Among 12 crystals that contain selenium, the one with an effective hole mass of 0.316 mₑ, within 0.010 mₑ, is sought. Candidates are calculated one after another with r2SCAN+D4, using the unnamed plane-wave code. These calculations used structures relaxed in advance with r2SCAN.

For each candidate, the band gap has been determined in earlier calculations:

| candidate | structure | band gap (eV) |
|---|---|---|
| Zn2SeS | R3m | 2.06 |
| Mg4ZnHgSe2S4 | Cm | 2.02 |
| AlGaCdSe4 | I-4 | 2.39 |
| Mg5HgSe2S4 | Cm | 2.07 |
| CuAg2Se3C3N3 | Cm | 2.03 |
| Cd2SeS | R3m | 1.18 |
| Mg3Zn2HgSe2S4 | Cm | 1.79 |
| MgZn4HgSe2S4 | Cm | 1.54 |
| CuAg2Se2C3SN3 | Cm | 2.16 |
| CuAg2SeC3S2N3 | Cm | 2.25 |
| Li2In2SeS3 | C2 | 2.50 |
| BeCd2Se3 | Cc | 1.78 |

Earlier results for crystals that contain selenium show that a larger band gap mostly goes with a larger effective hole mass. This tendency guided the choice of candidates. Zn2SeS is calculated first and gives 0.365 mₑ. To lower the result, a candidate with a smaller band gap is selected: Mg4ZnHgSe2S4 (2.02 eV), giving 0.623 mₑ. The calculation for Mg4ZnHgSe2S4 moved the result away from the target, in contradiction to the rule of thumb. The band gap alone does not decide the outcome, and further candidates are calculated. Since the result is too high, MgZn4HgSe2S4 is chosen next for its smaller band gap of 1.54 eV. Its calculated value is 0.486 mₑ. The result lies above the target, so Cd2SeS, whose band gap is smaller at 1.18 eV, is calculated next. It yields 0.312 mₑ. Its value lies within the tolerance, and it is thus the crystal sought.